### Search among crystals of space group C2 that contain oxygen for a target mean nearest-neighbour distance

Using PBEsol in the unnamed plane-wave code, calculate the mean nearest-neighbour distance of 12 crystals of space group C2 that contain oxygen one by one until one comes to 2.16 Å within 0.02 Å.

The table gives the mean atomic mass of every candidate, already known before the search.

```
candidate     mean atomic mass (u)
CsCuH2O2                        38
AlGaCu2Se2O2                    52
AlInS2O                         44
Y2TaNbO8                        48
Mg2Cd3Sn3O8                     54
LaYGe2O7                        44
Na3LiNb4O12                     32
YTiTa2O8                        52
Li4HfCO6                        26
Sn2CO6                          38
Al2In2S5O                       46
LuYSi2O7                        39
```

Guide for the search: among crystals of space group C2 that contain oxygen, the mean atomic mass and the mean nearest-neighbour distance have mostly risen together in earlier results, a higher mean atomic mass going with a larger mean nearest-neighbour distance. First candidate: Al2In2S5O, mean nearest-neighbour distance 2.25 Å. Too high, so next a crystal with a lower mean atomic mass: AlInS2O (mean atomic mass 44 u), which gives 2.16 Å. This is the crystal sought (target 2.16 Å). Search stopped after two runs.